## Search over strain along [0001] under uniaxial stress for a target density in Cu3SeS2 (P-6m2)

For Cu3SeS2 (P-6m2), we searched for the strain along [0001] under uniaxial stress at which the density equals 5.395 g/cm³ to within 0.008 g/cm³, using LDA as implemented in SIESTA 5.4.2. Only the settings -2.4, -1.2, 0, +1.2 and +2.4 % are accessible in these calculations.

The search begins at +1.2 %, with a result of 5.370 g/cm³.

Our value is too low. We know that stretching a crystal usually lowers its density, so the next setting to try is 0 %, and it yields 5.411 g/cm³. None of the settings reaches the target of 5.395 g/cm³ within the tolerance. It lies between the results for the neighbours 0 % and +1.2 %. Of these, 0 % is closer, giving 5.411 g/cm³, and a straight line between the two results reaches the target at about +0.5 %.